## Crystals of three elements: screening by mean nearest-neighbour distance

Target: a mean nearest-neighbour distance of 2.4272 Å ± 0.0300 Å, sought among 11 crystals of three elements. Each candidate is a separate SCAN calculation in VASP. For reference, the mean atomic mass of every candidate is given below.

<table>
<tr><th>candidate</th><th>structure</th><th>mean atomic mass (u)</th></tr>
<tr><td>CaFe2As2</td><td>I4/mmm</td><td>60.32</td></tr>
<tr><td>Ga2InN3</td><td>Cm</td><td>49.38</td></tr>
<tr><td>Si2Ge5Sn</td><td>P3m1</td><td>67.25</td></tr>
<tr><td>ZnAuH2</td><td>P4/mmm</td><td>66.09</td></tr>
<tr><td>Sn2Pb3Se5</td><td>C2/m</td><td>125.39</td></tr>
<tr><td>MgSiN2</td><td>R3m</td><td>20.10</td></tr>
<tr><td>GaInN2</td><td>P-6m2</td><td>53.14</td></tr>
<tr><td>InCuO2</td><td>R-3m</td><td>52.59</td></tr>
<tr><td>VWN2</td><td>Pmm2</td><td>65.70</td></tr>
<tr><td>Ga2SbAs</td><td>Pmn2_1</td><td>84.03</td></tr>
<tr><td>Rb2TeCl6</td><td>Fm-3m</td><td>56.80</td></tr>
</table>

Earlier results for crystals of three elements show that those with a higher mean atomic mass mostly have a larger mean nearest-neighbour distance, and this guided the choice of candidates.

The search begins with ZnAuH2, whose mean nearest-neighbour distance comes out at 1.9231 Å.

Too low. Moving to a higher mean atomic mass, the search takes Ga2SbAs, at 84.03 u, which returns 2.4972 Å.

With the result too high, the next choice is Si2Ge5Sn, which has a lower mean atomic mass (67.25 u). The calculation gives 2.4422 Å.

This crystal meets the target within the tolerance, and the search finished after three runs.